The aim here is to find the biaxial strain in the (001) plane at which V3Mn3Sn2 (Amm2) attains a maximum atomic spin moment of 1.51 μB, to within 0.01 μB. The maximum atomic spin moment is computed with PBEsol in VASP 6.6.1. It should be kept in mind that the calculations were restricted to -1.6, -0.8, 0, +0.8 and +1.6 %.

A first calculation at 0 % gives a value of 1.45 μB. The value is too low, but with only one point the direction is unclear. A run at -1.6 % gives 1.42 μB. Since the value moved in the wrong direction, we turn to +1.6 %, on the opposite side, which gives 1.51 μB. With the result now inside the tolerance, the search ends. It required three runs in all.